To find the biaxial strain in the (001) plane that brings the volume per atom of Al2Cu (antifluorite) to 15.26 Å³ within 0.06 Å³, runs with PBEsol in GPAW 26.7.0 are made at several settings. Runs could be performed at -3, -1.5, 0, +1.5 and +3 % and at no other settings.

At 0 %, the first run yields 15.75 Å³. The value so far was too high. Since stretching a crystal usually gives it more volume, the next run moved to -1.5 %, which gave 15.48 Å³.

On a straight line through the two latest results, the target falls at about -2.7 %, and the run at -3 %, the nearest available setting, gives 15.22 Å³. Since this is within the tolerance of the target value, the search was complete after three runs.